Target: a volume per atom of 11.227 Å³ for ZrHf2TaO8 (Pmm2), within 0.020 Å³. Setting varied: biaxial strain in the (001) plane. Method: PBE in VASP. Only the settings -1, -0.5, 0, +0.5 and +1 % can be used here, so any value in between has to be judged from these runs.

At -1 %, the result is 11.007 Å³.

At this point the result is too low. It is known that stretching a crystal usually gives it more volume. Following that, the next run uses 0 %, and the value there is 11.175 Å³.

Fitting a straight line to the last two runs gives about +0.31 %. The nearest available setting, +0.5 %, yields 11.261 Å³.

This search finds no acceptable setting. The results for the adjacent settings 0 % and +0.5 % lie on either side of 11.227 Å³, and both fall outside the tolerance. +0.5 % is closer, with 11.261 Å³. By linear interpolation, the target corresponds to roughly +0.30 %.